Candidates from 9 crystals of space group Cm that contain sulfur are calculated one by one with r2SCAN in VASP until one has a band gap of 0.604 eV within 0.070 eV. The structures had been relaxed with PBE before these calculations. The known mean atomic mass of the candidates is as follows:

<table>
<tr><th>candidate</th><th>mean atomic mass (u)</th></tr>
<tr><td>Zn4TeSeS2</td><td>66.53</td></tr>
<tr><td>Y4S5O</td><td>53.19</td></tr>
<tr><td>In4Te2SeS</td><td>103.19</td></tr>
<tr><td>InCd2SbS4Br2</td><td>74.94</td></tr>
<tr><td>Hg6TeSe3S2</td><td>136.01</td></tr>
<tr><td>Tl3Se2SN</td><td>116.74</td></tr>
<tr><td>Mg3Zn3Se5S</td><td>58.00</td></tr>
<tr><td>MgZnCd6Se5S3</td><td>78.45</td></tr>
<tr><td>SnPb2SeS2</td><td>112.70</td></tr>
</table>

For crystals of space group Cm that contain sulfur, earlier results indicate that the band gap is mostly smaller where the mean atomic mass is higher. This guides the choice.

1. First, Zn4TeSeS2 is calculated, giving 1.399 eV.
2. This is too high, so a crystal with a higher mean atomic mass follows: In4Te2SeS (103.19 u), which gives 0.635 eV.

This crystal matches the target of 0.604 eV within tolerance and is the one sought, found after two runs.